**Finding a crystal with a wanted shear modulus among crystals of space group Pmm2 that contain sulfur**

There are 9 crystals of space group Pmm2 that contain sulfur to choose from, and the one wanted has a shear modulus of 40 GPa, to within 1 GPa. Its shear modulus is found by calculations with PET-MAD-S 1.6+D3(BJ) in UPET 0.3.1, done for one candidate after another.

The table below lists the mean nearest-neighbour distance of each candidate, taken from earlier calculations.

```
candidate    mean nearest-neighbour distance (Å)
Mg3CdTe2SeS                                2.581
Be3HgSe2S2                                 2.211
WMo3Se2S6                                  2.422
Zn2Cd2SeS3                                 2.423
TaReMo2S8                                  2.405
Cd4Te2SeS                                  2.649
WMo3S8                                     2.404
Be2Cd2SeS3                                 2.295
Mg3HgSe2S2                                 2.495
```

For crystals of space group Pmm2 that contain sulfur, previous calculations suggest that a larger mean nearest-neighbour distance usually goes together with a smaller value of the shear modulus. The search made use of this trend.

The first candidate is TaReMo2S8, and its shear modulus comes out as 42 GPa. This is too high, so the next candidate has a larger mean nearest-neighbour distance: WMo3Se2S6, with 2.422 Å. It gives 40 GPa. The result is within the tolerance, which means this crystal is the answer, found after two runs.